The task is to determine the strain along [0001] under uniaxial stress that brings the phonon-limited electron mobility at 300 K across the stress of GaN (wurtzite) to 1475.4 cm²/(V s) within 10.0 cm²/(V s). All runs use PBEsol in Quantum ESPRESSO 7.5. Mobilities combine HSE06 bands (VASP) with GGA electron–phonon couplings (Quantum ESPRESSO). The accessible settings are limited to -3, -2, -1 and 0 %.

A first calculation at 0 % returns 1675.0 cm²/(V s). First run at an extreme setting: value too high. Remaining settings are all on one side. Next run: -2 %, result 1568.5 cm²/(V s). A straight line through the last two runs reaches the target at about -3.7 %. The nearest available setting is -3 %, which gives 1480.6 cm²/(V s). The target of 1475.4 cm²/(V s) is met within tolerance, and the search stops here.